**Picking a crystal by maximum zone-centre phonon frequency without LO shift from among crystals of space group P-6m2**

Which of these 16 crystals of space group P-6m2 has a maximum zone-centre phonon frequency without LO shift of 812.61 cm⁻¹? We accept anything within 40.00 cm⁻¹ and check candidates one by one with LDA calculations in CP2K.

The table below gives the mean atomic mass of each candidate, which we know in advance.

```
candidate  mean atomic mass (u)
Ni2AsP                     55.8
CrMoSe4                    77.3
LaAlGa                     78.5
In2TeSe                   109.1
Ga2TeSe                    86.5
Y2GaInSe6                  83.6
InTe                      121.2
Y2ScAlO6                   34.6
YHSe                       56.3
B4PN3                      14.5
ScAlBi2O6                  58.6
AlB3P2N2                   18.7
Ga2SeS                     62.6
Al2PN                      24.7
GaN                        41.9
Tl3Br2Cl                  134.7
```

We can use a trend from earlier results: among crystals of space group P-6m2, when the mean atomic mass goes up, the maximum zone-centre phonon frequency without LO shift mostly goes down. So when the maximum zone-centre phonon frequency without LO shift should be lower, we pick a candidate whose mean atomic mass is higher. The first candidate is B4PN3, which gives 1680.26 cm⁻¹. The result exceeds the target, so a higher mean atomic mass is needed. Ga2TeSe has 86.5 u and gives 300.08 cm⁻¹. Linearly, the last two results point to a mean atomic mass near 59.8 u. The closest candidate still open is ScAlBi2O6 at 58.6 u, which gives 804.29 cm⁻¹. This result is close enough to 812.61 cm⁻¹, which makes it the crystal we were after.